Which of 11 crystals that contain scandium has an effective electron mass of 0.307 mₑ, within 0.060 mₑ? To find out, the effective electron mass is calculated with r2SCAN+D3(BJ)-ATM in the unnamed code for one candidate at a time. Values of the band gap, known from earlier calculations, are available for all candidates and are gathered below.

```
candidate	band gap (eV)
ScBN2 (R-3m)	0.518
Ca2ScTaO6 (Fm-3m)	3.747
LaLuSc2O6 (R3)	4.862
ScInN2 (P3m1)	1.822
Sc4InN5 (I4/mmm)	0.598
ScSbTe3 (P2/m)	0.509
Sc2AlGaN4 (Cm)	1.401
LaSc2BiO6 (R3)	3.410
Sc2SiGeO7 (Cm)	5.069
ScIn2Cu3O6 (C2/m)	1.414
ScInO3 (R3c)	3.544
```

Earlier results for crystals that contain scandium show that those with a larger band gap mostly have a larger effective electron mass. This trend guides the choice of candidates. A first calculation, for ScBN2, yields an effective electron mass of 0.429 mₑ. With the last value too high, ScSbTe3 is taken next, as its band gap (0.509 eV) is smaller. The calculation yields 0.355 mₑ. That matches the target of 0.307 mₑ within the tolerance, so this is the crystal that was looked for.